Which of 12 crystals that contain chromium has a Young's modulus of 116.85 GPa, to within 10.00 GPa? We calculate the Young's modulus for one candidate at a time, using SevenNet-l3i5 in SevenNet. Before we begin, it helps to look at the volume per atom of each candidate, known from earlier calculations.

| candidate | volume per atom (Å³) |
|---|---|
| HfCrCN (R3m) | 10.54 |
| NbCrCN (P4/mmm) | 10.18 |
| Cr3NiAs4 (P-3m1) | 15.82 |
| CrCo2WO8 (P2) | 9.85 |
| HfCrSb2 (P-3m1) | 22.26 |
| CrMo3C2N2 (P-6m2) | 9.89 |
| CrMoN2 (Cc) | 9.21 |
| LaCr2B6 (Immm) | 9.58 |
| Rb2CrAgF6 (Fm-3m) | 17.15 |
| Ti3CrC2N2 (Cmmm) | 9.61 |
| CrW7N8 (P3m1) | 10.04 |
| CrCoNi2B4 (Pm) | 8.21 |

A helpful pattern from earlier results on crystals that contain chromium is that a larger volume per atom usually comes with a lower Young's modulus. We follow it when choosing.

We start with CrMoN2, whose Young's modulus comes out as 386.36 GPa. That is too high, so we pick a crystal with a larger volume per atom: Rb2CrAgF6, whose volume per atom is 17.15 Å³. It gives 31.55 GPa. If we draw a straight line through the last two results, the target falls at a volume per atom of roughly 15.24 Å³. The closest remaining candidate is Cr3NiAs4 (15.82 Å³), which gives 115.63 GPa. That falls within the tolerance, so the search among the crystals is complete.